# Screening crystals of space group I4/mcm by density

Target: a density of 13.869 g/cm³, within 0.300 g/cm³. Candidates: 10 crystals of space group I4/mcm. Method: LDA in Quantum ESPRESSO 7.5, one calculation per candidate.

Each candidate's mean atomic mass is already available. Here they are.

| candidate | mean atomic mass (u) |
|---|---|
| AuPb2 | 204 |
| Re2B | 128 |
| GaInSe2 | 86 |
| ZnSnTe2 | 110 |
| ZrPb3O5 | 88 |
| Ta2Si | 130 |
| KHF2 | 20 |
| Mo5SiB2 | 66 |
| LaAlO3 | 43 |
| AlInTe2 | 99 |

Among crystals of space group I4/mcm, a higher mean atomic mass has mostly gone with a higher density in earlier results. That is used here to pick candidates. For the first candidate, ZnSnTe2, the calculated density is 7.198 g/cm³. The result is below the target. Moving to a higher mean atomic mass, we try AuPb2 (204 u), which gives 13.823 g/cm³. That is a match, which ends the search after two runs.